# BaCaZr2O6 (P4/mmm): adjusting pressure to reach a given volume per atom

Target: a volume per atom of 14.652 Å³ for BaCaZr2O6 (P4/mmm), to within 0.030 Å³, by varying the pressure. Calculations were done with PET-OMat-S in UPET 0.3.1. We can carry out calculations at 0, 2, 4 and 8 GPa, and at no other settings.

We started at 8 GPa, which gives 13.976 Å³. Pressure lowers the volume per atom, as is well established. With the value too low, the search moves to 2 GPa and obtains 14.472 Å³. Linearly, the target should lie near -0.2 GPa. The closest setting available is 0 GPa, and it gives 14.659 Å³. That falls within the tolerance, which ends the search after three runs.